## Which of the crystals of space group Pm-3m has the density we want

Here we have 14 crystals of space group Pm-3m, and we want the one whose density is 6.895 g/cm³, within 0.300 g/cm³. We'll compute density candidate by candidate with PET-OMat-S in UPET 0.3.1.

We start from the mean atomic mass of each candidate, which is already known:

| candidate | mean atomic mass (u) |
|---|---|
| AlFe3H | 39.11 |
| Sn | 118.71 |
| Si3Bi5 | 141.14 |
| Mg3PH3 | 15.27 |
| Ti3InC | 54.09 |
| Ni2CuSn | 74.91 |
| SrCa3O4 | 33.98 |
| Mg3ZnO4 | 25.29 |
| Mg3SbH3 | 28.24 |
| Ru3SnC | 86.79 |
| Ca3TaO4 | 45.65 |
| MnNi2Si | 50.10 |
| CoNi3Si8 | 38.31 |
| Ni3AgC | 59.19 |

So to pick the next candidate, we lean on what earlier results show for crystals of space group Pm-3m: those with a higher mean atomic mass mostly have a higher density.

Starting with Ni3AgC, the result is 8.796 g/cm³.

The value being too high, the search turns to SrCa3O4, which has a lower mean atomic mass (33.98 u). Its calculated value is 3.730 g/cm³.

From a straight line through the last two results, the target sits at about 49.73 u in mean atomic mass. Nearest of the remaining candidates is MnNi2Si (50.10 u), which gives 7.141 g/cm³.

This one meets the target of 6.895 g/cm³ within the tolerance, which makes it the crystal we were after.